**Matching a required maximum zone-centre phonon frequency without LO shift within crystals of space group P4/mmm that contain tin**

This section searches 11 crystals of space group P4/mmm that contain tin for a maximum zone-centre phonon frequency without LO shift of 186.5 cm⁻¹ ± 20.0 cm⁻¹. Calculations use PBEsol in SIESTA 5.4.2, one candidate at a time.

Values of the volume per atom, known from earlier calculations, are:

| candidate | volume per atom (Å³) |
|---|---|
| CdSnS2 | 21.9 |
| CaSnSO2 | 16.8 |
| InCuSn2 | 22.3 |
| InCu6Sn | 13.8 |
| CuSnPF | 17.1 |
| Cu2AuSn | 15.6 |
| CdSnTe2 | 29.3 |
| CdSnSe2 | 24.5 |
| Sc2ZnSn | 19.9 |
| TaAlSn2O6 | 12.0 |
| Ba2ZrSnO6 | 14.4 |

Trend used for selection, valid for crystals of space group P4/mmm that contain tin: a larger volume per atom usually goes with a lower maximum zone-centre phonon frequency without LO shift, according to earlier results.

First calculated: CuSnPF, with a maximum zone-centre phonon frequency without LO shift of 378.5 cm⁻¹.

Too high. Next candidate with a larger volume per atom: CdSnS2 (21.9 Å³), result 204.7 cm⁻¹.

Search complete: this crystal meets 186.5 cm⁻¹.